**Searching among crystals that contain sodium for a target minimum direct gap**

The search covers 12 crystals that contain sodium, looking for a minimum direct gap of 3.123 eV within 0.100 eV. I calculated the minimum direct gap for one candidate at a time, with mBJ in VASP 6.6.1. The structures were not relaxed with the same method. That step had been done with r2SCAN beforehand.

What we did know from the start is the mean atomic mass of each crystal:

| candidate | structure | mean atomic mass (u) |
|---|---|---|
| NaTi2BiO6 | R3 | 42.4 |
| NaLiY2Se4 | Cm | 65.5 |
| NaScW2O8 | I-4 | 47.0 |
| Na2CO3 | P6_3/mmc | 17.7 |
| Na2La2Si3O10 | I4/mmm | 33.4 |
| NaLiSb2Se4 | Pmm2 | 73.7 |
| NaCdAgSiS4 | I-4 | 49.9 |
| NaLaPb2O6 | I-42m | 67.2 |
| NaLaSn2O6 | I-42m | 49.5 |
| Na4HgAs2 | R-3m | 63.2 |
| NaAg7O4 | R-3m | 70.2 |
| NaLiY2S4 | Cm | 42.0 |

Among crystals that contain sodium, a higher mean atomic mass has mostly gone with a smaller minimum direct gap in earlier results. I used that to guide the choice.

The search begins with NaLaSn2O6. Its minimum direct gap is 3.733 eV.

The result is above the target. I therefore moved to a crystal with a higher mean atomic mass, namely NaCdAgSiS4 (49.9 u), which gives 3.096 eV.

This crystal is the answer, since its result is within the tolerance of the target.